Dependence of the lattice parameter c of ScPb2BiO6 (P4/mmm) on pressure

The aim is to find the pressure at which the lattice parameter c of ScPb2BiO6 (P4/mmm) reaches 8.285 Å, within 0.005 Å. This is determined by calculations with CHGNet 0.3.0 in the chgnet package. The runs are restricted to the settings 0, 1.5, 3 and 6 GPa.

The search was started at 1.5 GPa, where a value of 8.311 Å was obtained. Because pressure usually shortens the lattice parameters, a result that is too high indicates on which side the next setting lies. 6 GPa was therefore run, giving 8.248 Å.

From a straight line through the last two points, the target is expected at approximately 3.4 GPa, so the nearest available setting, 3 GPa, was used next, giving 8.288 Å. The target of 8.285 Å is thereby met within the tolerance, and the search was stopped.